## Matching a required effective hole mass within a set of crystals of space group Imm2 that contain phosphorus

Which of 8 crystals of space group Imm2 that contain phosphorus has an effective hole mass of 0.17 mₑ, within 0.01 mₑ? Candidates were calculated one at a time using r2SCAN in VASP 6.6.1. The geometries used were taken from prior relaxations with PBE. The table below records the minimum direct gap of each candidate, as obtained in earlier calculations.

```
candidate    minimum direct gap (eV)
Ga3In2AsP4                      1.09
Al6BAs6P                        1.22
Al6InAs6P                       1.64
AlGaInP3                        1.78
Ga2B3PN4                        1.25
Al2In3Sb3P2                     0.47
Al5As4P                         1.80
Al3AsP2                         1.94
```

The choice was guided by earlier results for crystals of space group Imm2 that contain phosphorus, among which a larger minimum direct gap mostly went with a larger effective hole mass.

The search started with Al2In3Sb3P2, which gave 0.12 mₑ. With the result too low, the search moved to a larger minimum direct gap: Ga3In2AsP4 (1.09 eV), which gave 0.17 mₑ. This crystal satisfied the criterion, and the search was closed.